## CsSnI3 (cubic perovskite): adjusting share of Sn replaced by Pb to reach a set volume per atom

The volume per atom of CsSnI3 (cubic perovskite) should come to 47.356 Å³, within 0.100 Å³. The share of Sn replaced by Pb that achieves this is sought with PBEsol in VASP. At 0, 25, 50, 75 and 100 % a run is possible, and at no other setting.

The first run, at 75 %, gives 48.511 Å³. That is too high. One run cannot show which way to go, so a second one follows at 100 %. It gives 49.110 Å³.

Drawing a straight line through the last two results puts the target at about 27 %. The run at 25 %, the nearest setting, gives 47.336 Å³. Close enough to 47.356 Å³. The search stops after three runs.